# A search among point defects in crystals that contain tin for a given maximum gap near the Fermi level

One of 10 point defects in crystals that contain tin with a maximum gap near the Fermi level of 0.529 eV, within a tolerance of 0.040 eV, is sought. The candidates are calculated in turn with r2SCAN+D3(BJ), using GPAW.

The distance to the site's neighbours of each candidate is known from earlier calculations and is listed in the table below.

```
candidate   crystal structure                      defect  mean distance to neighbours (Å)
Si2Ge3SnN8               Imm2  Bi-doped, cell of 28 atoms                             2.23
SnSeS                      Pm                       25% I                             3.07
GeSnS4                   P3m1                      25% Cl                             2.67
BaSnF4                 P4/nmm  Pb-doped, cell of 24 atoms                             2.32
ZrSnSeS3                 P3m1  Cl-doped, cell of 24 atoms                             2.76
ZrSn3Se8                P-3m1                     12.5% I                             3.06
Sn2SeS3                  P3m1   P-doped, cell of 24 atoms                             2.61
WSnSeS3                  P3m1  Br-doped, cell of 24 atoms                             2.64
SnS2                    Fd-3m                      25% Al                             2.43
HfSnS4                  P-3m1  Zr-doped, cell of 24 atoms                             2.56
```

The selection makes use of the observation, from earlier results for point defects in crystals that contain tin, that a larger distance to the site's neighbours is mostly accompanied by a smaller maximum gap near the Fermi level.

The first candidate is Bi-doped Si2Ge3SnN8, for which a maximum gap near the Fermi level of 1.001 eV is obtained.

The value is too high. The next candidate is therefore Pb-doped BaSnF4, whose distance to the site's neighbours is larger, at 2.32 Å, and for which 3.575 eV is obtained.

The result for Pb-doped BaSnF4 moved away from the target, contrary to the rule of thumb, so the distance to the site's neighbours evidently does not account for everything. The search is continued. A crystal with a larger distance to the site's neighbours is needed because the last value is too high. The choice falls on SnSeS with 25% I (distance to the site's neighbours 3.07 Å), which gives 0.398 eV.

If the last two results are joined by a straight line, the target corresponds to a distance to the site's neighbours of about 3.04 Å. Among the remaining crystals, ZrSn3Se8 with 12.5% I, at 3.06 Å, lies nearest. It yields 0.528 eV.

This crystal is therefore the one that was sought, and the search ends.